## The share of Ti replaced by Zr that gives TiSe2 (single layer) a chosen mean nearest-neighbour distance

Calculations with PBE, run in Quantum ESPRESSO, were used to find the share of Ti replaced by Zr that brings the mean nearest-neighbour distance of TiSe2 (single layer) to 2.559 Å, allowing a deviation of 0.007 Å. For this question the available runs cover 0, 33.3, 66.7 and 100 % only.

The search begins at 33.3 %, where the result is 2.592 Å. The value lies above the target. With only one point it is unclear in which direction to move, so the next run is at 66.7 %. It gives 2.618 Å. This went the wrong way. At 0 %, on the other side, the result is 2.564 Å. With this the result falls inside the tolerance, so no further runs are needed.